### Finding the right biaxial strain in the (001) plane for a chosen strain normal to the plane in Al2CuAg (P2/m)

The goal is a strain normal to the plane of 1.466 % for Al2CuAg (P2/m), give or take 0.300 %. The question is what biaxial strain in the (001) plane gets there. We use r2SCAN calculations in the unnamed plane-wave code to find out. Runs were possible at a fixed set of settings only. These were -2.4, -1.2, +1.2 and +2.4 %.

The search begins at +1.2 %, with a result of -1.410 %. The current value is too low. Here the physics helps, since a crystal that is stretched in a plane usually gets thinner across it. The next setting is therefore -2.4 %. It gives 3.514 %. A linear estimate puts the target at roughly -0.9 %. We try -1.2 %, the nearest setting, and get 1.504 %. That is within the tolerance, and the search ends.

The table below lists every run described above, in the order they were made.

```
strain (%)  normal strain (%)
1.2                    -1.410
-2.4                    3.514
-1.2                    1.504
```